Using PBE in ABINIT 10.8.3, we look for the strain along [111] under uniaxial stress that brings the transverse strain of Si (diamond) to -0.265 %, within 0.030 %. The runs are restricted to -1.6, -0.8, +0.8 and +1.6 %. No other settings can be used.

We start at +0.8 %, which gives -0.133 %. So far the result is too high, and we know that a crystal that is stretched in one direction usually shrinks across it. That points to +1.6 % as the next setting. It gives -0.260 %. That is close enough to the target of -0.265 %, and the search stops after two runs.